The aim is to locate the share of Hf replaced by Ta for which the Young's modulus of Hf8C5 (R-3m) comes to 279 GPa within 1 GPa, using MACE-MPA-0 in MACE. Only 12.5, 62.5, 87.5 and 100 % are available as settings for the runs.

A first calculation at 87.5 % comes out at 269 GPa. The result lies below the target, and a second run at 62.5 % is needed to see which way the value moves. It comes out at 260 GPa. The direction was wrong, so the search turns around to 100 %, where the result is 279 GPa. That is within the tolerance of the target, so the search stops here.